## Hf3TiO8 (Pmmm): finding the pressure that gives a chosen mean nearest-neighbour distance

This section determines the pressure at which Hf3TiO8 (Pmmm) attains a mean nearest-neighbour distance of 2.116 Å, with a tolerance of 0.001 Å. All runs use PBEsol in Quantum ESPRESSO. The available runs are limited to 0, 1.5, 3 and 4.5 GPa.

The search starts at 0 GPa, where the value is 2.128 Å. The value so far is too high. It is known that pressure usually brings the atoms closer together. The next setting is therefore 1.5 GPa, on the side this points to. It gives 2.124 Å. A linear estimate from the last two runs puts the target near 4.5 GPa. We run at 4.5 GPa, the closest available setting, and obtain 2.116 Å. With this result the target is met within the tolerance. In total the search took three runs.